Finding the biaxial strain in the (001) plane that gives Ti3MoCN3 (Amm2) the wanted mean nearest-neighbour distance

Question: at which biaxial strain in the (001) plane does Ti3MoCN3 (Amm2) reach a mean nearest-neighbour distance of 2.071 Å, to within 0.003 Å? The answer comes from PBEsol calculations run in the unnamed code. Runs exist for -3, -2, -1 and 0 % and for no other settings.

At 0 %, the first result is 2.079 Å. So far the result is too high. We know that stretching a crystal usually moves its atoms apart, so the search moves to -2 %. That run gives 2.053 Å. A linear estimate from the last two runs points to about -0.6 %. We use -1 %, the closest setting available, and get 2.066 Å. The search ends without a match. The target of 2.071 Å falls between the results for -1 % and 0 %, two neighbouring settings, and neither comes close enough. The nearest is -1 % at 2.066 Å, and a linear estimate puts the target at about -0.6 %.

Here are all the runs described above, in the order they were made.

<table>
<tr><th>strain (%)</th><th>mean nearest-neighbour distance (Å)</th></tr>
<tr><td>0</td><td>2.079</td></tr>
<tr><td>-2</td><td>2.053</td></tr>
<tr><td>-1</td><td>2.066</td></tr>
</table>